A survey of crystals of four elements for a target band gap

Which of 12 crystals of four elements attains a band gap of 1.628 eV, within a tolerance of 0.200 eV? Candidates are calculated in turn, at the PBE level in ABINIT 10.8.3. Earlier calculations give the formation energy of each candidate, as listed in the table below.

```
candidate,structure,formation energy (eV/atom)
ScAlInN3,P3m1,-0.8363
TiTaAlO6,P4_2nm,-2.9264
Al2GaIn5P8,Amm2,-0.3454
Hf2Ti2CN,Pm,-0.9504
AlGaBP3,Pm,-0.2941
MgZn5Cd2S8,P3m1,-0.8296
Ga4AsP2N,R3m,-0.2177
Ba2WMoO8,I-4,-2.6105
HfNbAl4C6,C2/m,0.1209
Hf2SiGeO8,I-4,-2.7921
CaTi2PbO6,P4mm,-2.6979
BaCaAl7Ga,P2,-0.2284
```

Earlier results for crystals of four elements show that those with a higher formation energy mostly have a smaller band gap, and this guides the choice of candidate.

We begin with CaTi2PbO6, which gives 2.190 eV. To lower the result, a candidate with a higher formation energy is needed, and Ba2WMoO8 (-2.6105 eV/atom) is calculated next, giving 4.141 eV. Contrary to the rule of thumb, Ba2WMoO8 has moved away from the target, and so the formation energy cannot be the only factor. We carry on with the remaining candidates. As the result exceeds the target, the next candidate should have a higher formation energy. MgZn5Cd2S8, with -0.8296 eV/atom, yields 1.597 eV. This is the crystal that was looked for, and no further candidates need be examined.